## Finding a crystal with a given volume per atom among crystals of space group R-3 that contain palladium

We want a crystal with a volume per atom of 21.0 Å³, to within 0.3 Å³, from a list of 8 crystals of space group R-3 that contain palladium. The calculations, with PBE in VASP, go one candidate at a time.

The mean atomic mass of every candidate is already known and is listed in the table below.

```
candidate     mean atomic mass (u)
Fe13Pd7Rh6                      80
Ni6Pd14Bi7                     122
In13Fe6Pd7                      99
VAl12Pd12Pt                     71
PdPt3Sb8                       139
Na2PdO6                         28
Ni6Pd14Bi6Sb                   119
Al7Ni6Hg6Pd7                    96
```

In earlier results for crystals of space group R-3 that contain palladium, the mean atomic mass and the volume per atom have mostly risen together, so that a higher mean atomic mass meant a larger volume per atom. The search follows this trend. The calculation for Na2PdO6, the first candidate, gives 11.9 Å³. To bring the value up toward the target, we take Ni6Pd14Bi6Sb, with a higher mean atomic mass of 119 u. Its result is 17.0 Å³. This is too low, so the next candidate should have a higher mean atomic mass: PdPt3Sb8, with 139 u. It gives 23.4 Å³. Joining the last two results with a straight line points to a mean atomic mass near 132 u. The closest remaining candidate is Ni6Pd14Bi7, at 122 u, which yields 17.4 Å³. After four runs, the search comes up empty. The results point to a mean atomic mass somewhere between 122 u and 139 u for the wanted crystal, but no remaining candidate has one there. The nearest was PdPt3Sb8, at 23.4 Å³.